Using UPET with PET-OMat-S, we change the share of O replaced by N for AlGaO3 (Cm) until its lattice parameter a lies within 0.0030 Å of 12.2534 Å. Only 0, 5.56, 8.33 and 16.67 % are available as settings for the runs.

We start at 16.67 % and obtain 12.2957 Å. Since the first run, at an extreme setting, came out too high, the search can only move in one direction. 5.56 % is next and yields 12.2528 Å. The result is close enough to 12.2534 Å, and the search ends here.